Screening of crystals that contain tantalum for a given formation energy

Among 13 crystals that contain tantalum, we seek one with a formation energy of -0.44 eV/atom within 0.09 eV/atom. The calculations use SevenNet-l3i5 as implemented in SevenNet, one candidate at a time.

The table gives the mean nearest-neighbour distance of the candidates, taken from earlier calculations.

| candidate | structure | mean nearest-neighbour distance (Å) |
|---|---|---|
| TaSbO5 | I4mm | 1.91 |
| ZrTa2NbN4 | Cmmm | 2.23 |
| HfTa3Mn2Sb2 | Pm | 2.66 |
| TaMo2N3 | P-3m1 | 2.11 |
| TaNbCN | R3m | 2.20 |
| Li2TaNbGe2O10 | P2_1/m | 1.82 |
| Ca4TaPS8 | C2/m | 2.50 |
| Rb3KTa4O12 | Cm | 2.10 |
| TaW2MoCN3 | P3m1 | 2.17 |
| NaLiTa2O6 | Cmmm | 2.09 |
| TaNbP2 | Cm | 2.53 |
| TaNbSi4 | Amm2 | 2.55 |
| TaSbO4 | Pmn2_1 | 2.00 |

Earlier results for crystals that contain tantalum show that a larger mean nearest-neighbour distance mostly goes with a higher formation energy. This trend guides the choice of candidates.

We start with TaSbO4, which gives -2.03 eV/atom. Since the value is below the target, we try Ca4TaPS8, with a larger mean nearest-neighbour distance of 2.50 Å. This gives -1.26 eV/atom. The value lies below the target, so we move to a larger mean nearest-neighbour distance. HfTa3Mn2Sb2 has 2.66 Å and gives -0.06 eV/atom. We draw a straight line through the last two results. It places the target near a mean nearest-neighbour distance of 2.61 Å. The nearest remaining candidate, TaNbSi4 at 2.55 Å, gives -0.45 eV/atom. The target, -0.44 eV/atom, is thus met by this crystal. In total the search took four runs.